Our aim was to tune the biaxial strain in the (0001) plane until the band gap of AlGa2As2P (P3m1) came within 0.01 eV of 0.61 eV. All runs were done in VASP with PBEsol. We did not relax the structures in this step. They had already been relaxed with PBE. The runs were limited to -1, -0.5, 0, +0.5 and +1 %, so no other settings were available to us.

We started at 0 % and got 0.72 eV. This is higher than we want, and we need a second point to see which way to go. At -0.5 % we get 0.76 eV. A linear estimate based on the last two runs gives about +1.37 %. We ran +1 %, as close to that as possible, and obtained 0.62 eV. This is close enough to 0.61 eV, and we are done after three runs.